## Finding the share of Hf replaced by Zr that gives HfO2 (Pca2_1) a chosen mean nearest-neighbour distance

At which share of Hf replaced by Zr does the mean nearest-neighbour distance of HfO2 (Pca2_1) reach 2.069 Å, within 0.001 Å? We answer this with PBEsol calculations in SIESTA. We can run the calculation only at 0, 25, 50, 75 and 100 %.

A first calculation at 50 % returns 2.062 Å. The result lies below the target. Since a single run does not show the direction, we try 75 % next and obtain 2.066 Å. A linear estimate from the last two runs places the target near 94 %. We run at 100 %, the closest available setting, and obtain 2.069 Å. This meets the target 2.069 Å within the tolerance and ends the search after three runs.